Our goal is a longitudinal speed of sound of 5.71 km/s, within 0.20 km/s, and the candidates are 13 crystals that contain calcium. Each is calculated separately with r2SCAN using the unnamed code. Before the search begins, it helps to recall the mean nearest-neighbour distance of each candidate, which earlier calculations have already provided. These values are given in the following table.

```
candidate            structure  mean nearest-neighbour distance (Å)
Ca6SiBiN2                Fm-3m                                2.616
SrCa2F6                  P-3m1                                2.358
BaCaAlRuO6               F-43m                                2.086
Ca6Ge2SO                  C2/m                                2.544
Cs3Rb2Ca2As3              Imm2                                3.435
CaWO4                   I4_1/a                                1.897
Ca3MgO4                 P4/mmm                                2.235
Ca2CdHgS4                 P3m1                                2.597
BaSr2CaSb2O               I4mm                                2.825
BaCaTi2O6                Fm-3m                                2.127
CaTiO3        cubic perovskite                                2.085
CaSn2PbO6               P4/mmm                                2.182
CaCoNiSi2                I-4m2                                2.427
```

Earlier results for crystals that contain calcium show that those with a larger mean nearest-neighbour distance mostly have a lower longitudinal speed of sound. This trend guides the choice of which candidate to try next.

1. Our first calculation is for CaSn2PbO6, and it returns a longitudinal speed of sound of 6.37 km/s.
2. That result is too high, so a crystal with a larger mean nearest-neighbour distance comes next: SrCa2F6, whose mean nearest-neighbour distance is 2.358 Å. It gives 6.12 km/s.
3. A straight line through the last two results puts the target at a mean nearest-neighbour distance of about 2.647 Å. Of the candidates left, Ca6SiBiN2 comes nearest, at 2.616 Å, and it gives 5.77 km/s.

This crystal is therefore the one the search was looking for.